# Matching a required minimum direct gap within crystals of space group P3m1 that contain sulfur

Among 14 crystals of space group P3m1 that contain sulfur, the aim is a minimum direct gap of 0.71 eV (tolerance 0.07 eV). Candidates are calculated one by one using r2SCAN in the unnamed code.

Previous calculations provide the following values of mean nearest-neighbour distance for the candidates:

| candidate | mean nearest-neighbour distance (Å) |
|---|---|
| ZnCd3S4 | 2.46 |
| Zn3CdS4 | 2.35 |
| Sr3SiS | 3.04 |
| Mg3Hg3SeS5 | 2.50 |
| Zn3Cd3Se2S4 | 2.43 |
| Mg3Cd3SeS5 | 2.50 |
| Zn3Te2S | 2.49 |
| Mg3Zn3SeS5 | 2.38 |
| Zn4SeS3 | 2.35 |
| Cd3Te2S | 2.69 |
| Zn5CdTe5S | 2.59 |
| Cd2SeS | 2.57 |
| Cd2TeS | 2.62 |
| NaLiS2 | 2.45 |

Among crystals of space group P3m1 that contain sulfur, previous calculations indicate that those with a larger mean nearest-neighbour distance tend to have a smaller minimum direct gap. The search uses this trend. The first candidate is Zn4SeS3, with a minimum direct gap of 2.17 eV. The value is too high. Next comes Cd3Te2S, with a larger mean nearest-neighbour distance of 2.69 Å, giving 0.58 eV. A straight line through the last two results puts the target at a mean nearest-neighbour distance of about 2.66 Å. Of the remaining candidates, Cd2TeS comes nearest (2.62 Å) and gives 0.48 eV. Cd2TeS departs from the rule of thumb, as its result lies further from the target. Factors beyond mean nearest-neighbour distance play a role. To raise the result, the search moves to a smaller mean nearest-neighbour distance with Cd2SeS (2.57 Å), which gives 1.22 eV. From a straight line through the latest two points, the target corresponds to a mean nearest-neighbour distance of about 2.60 Å. We calculate Zn5CdTe5S (2.59 Å), the closest match, and obtain 0.67 eV. After five runs, this crystal is identified as the one sought.